At which biaxial strain in the (001) plane does the density of Nb3Al5 (Pmmm) come to 5.122 g/cm³, within 0.008 g/cm³? This was determined from PET-OMat-S calculations in UPET 0.3.1. Only the settings -1.5, -0.75, 0, +0.75 and +1.5 % are accessible in the present set of runs.

We started at 0 %, which gives 5.200 g/cm³.

At this stage the result was too high. It is known that stretching a crystal usually lowers its density, so +1.5 % was chosen next, giving 5.125 g/cm³. No further settings were tried, as this value falls within the tolerance. The search thus required two runs.